# Search over pressure for a target volume per atom in Sc12MnCoTe4 (P-62m)

Goal: find the pressure at which the volume per atom of Sc12MnCoTe4 (P-62m) reaches 19.224 Å³, within 0.080 Å³. We run PBEsol calculations in Quantum ESPRESSO 7.5. We can run the calculations only at 0, 2, 4, 6 and 8 GPa.

At 0 GPa the calculation returns 20.862 Å³. We know that pressure lowers the volume per atom. With the value too high, the next setting is 4 GPa, and it returns 19.931 Å³.

The last step goes the right way but not far enough. We move on to 6 GPa and get 19.535 Å³. We fit a straight line to the last two runs, which hits the target near 7.6 GPa. The run at 8 GPa, closest to that, gives 19.175 Å³. The result falls within the tolerance, and the search ends.